### Finding the share of B replaced by Ga at which BP (zinc blende) reaches a target density

We seek the share of B replaced by Ga at which the density of BP (zinc blende) reaches 4.07 g/cm³ within 0.04 g/cm³, using calculations with PET-OMAD-S in UPET. The accessible settings are limited to 0, 25, 50, 75 and 100 %.

The calculation at 25 % comes first and gives 3.48 g/cm³. This is too low, and one run does not show which way to go, so a second run is made at 75 %. It gives 4.05 g/cm³. This lies within tolerance, so the search stops after two runs.